The task: find, among 8 crystals that contain germanium, one with a density of 5.567 g/cm³, to within 0.400 g/cm³. Each candidate is calculated separately with PBE in CP2K.

Known in advance: the mean atomic mass of each candidate. Here it is:

\begin{tabular}{lr}
\hline
candidate & mean atomic mass (u) \\
\hline
Ti2TaVSi4Ge4 (C222) & 60.9 \\
SiGeO4 (Ima2) & 27.5 \\
Zn2SiGeN4 (Pc) & 35.9 \\
Cd2SiGeAs4 (I-4) & 78.2 \\
AuIrGe2 (Pmn2\_1) & 133.6 \\
Ge9Pb (R3m) & 86.1 \\
Si2GeC3 (P3m1) & 27.5 \\
NiIrGe (P6\_3/mmc) & 107.8 \\
\hline
\end{tabular}

Among crystals that contain germanium, earlier results link mean atomic mass and density: those with a higher mean atomic mass mostly have a higher density. This helps us pick.

1. The search begins with SiGeO4, which gives 2.174 g/cm³.
2. The result is below the target. Next: a crystal with a higher mean atomic mass, namely Ti2TaVSi4Ge4 (60.9 u). Result: 6.775 g/cm³.
3. Since the result is too high, we choose a crystal with a lower mean atomic mass. This is Zn2SiGeN4, at 35.9 u. Its result is 5.336 g/cm³.

So the search ends with this crystal, close enough to 5.567 g/cm³.